For BaZrAl2O6 (P2_1/c), the biaxial strain in the (001) plane is varied until the density equals 4.571 g/cm³ within 0.010 g/cm³. All runs use PBEsol in VASP 6.6.1. The available settings are limited to -2.4, -1.2, 0, +1.2 and +2.4 %.

A first run at 0 % gives 4.625 g/cm³.

The value so far is too high. Since stretching a crystal usually lowers its density, +2.4 % was run next. It gave 4.525 g/cm³.

A linear estimate from the last two runs puts the target near +1.3 %. The closest setting available is +1.2 %, which gives 4.573 g/cm³.

With this, the target of 4.571 g/cm³ is matched within the tolerance. The search ends here.